Which of 13 crystals that contain iron has a net spin moment per atom of 0.49 μB, within 0.05 μB? The net spin moment per atom is calculated for one candidate at a time, with optB88-vdW in VASP. All structures come from an earlier relaxation with PBE. Earlier calculations give the density of states near the Fermi level of each candidate. The table lists these values.

```
candidate          DOS within 0.2 eV of the Fermi level (states/eV per atom)
FeNi (P4mm)                                                            0.779
CaLaFe2O6 (Fm-3m)                                                      0.366
FeNiB (Fmmm)                                                           0.819
KTi2FeO6 (P4/mmm)                                                      0.199
FeNi6Pt (P4/mmm)                                                       1.288
FeNiCl4 (Cmmm)                                                         0.772
Fe2NiPt (P2/m)                                                         0.905
Fe3NiB4 (Pm)                                                           0.594
TiFeO3 (R-3)                                                           0.462
Fe2NiAu (P2/m)                                                         0.884
FeCoNi2 (F-43m)                                                        1.173
Fe2Co2N (P4/mmm)                                                       0.989
LaYFe2O6 (P4/mmm)                                                      0.547
```

We choose candidates using a trend in earlier results for crystals that contain iron. In these, the net spin moment per atom is mostly larger when the density of states near the Fermi level is higher.

Fe2Co2N is the first candidate. It gives 1.52 μB.

This is too high, so the next candidate has a lower density of states near the Fermi level: CaLaFe2O6, with 0.366 states/eV per atom. It gives 0.62 μB.

A straight line through the last two points suggests a density of states near the Fermi level of about 0.276 states/eV per atom. The candidate left that comes nearest is KTi2FeO6, with 0.199 states/eV per atom. It gives 0.50 μB.

The value fits the target within the tolerance. The search ends after three runs.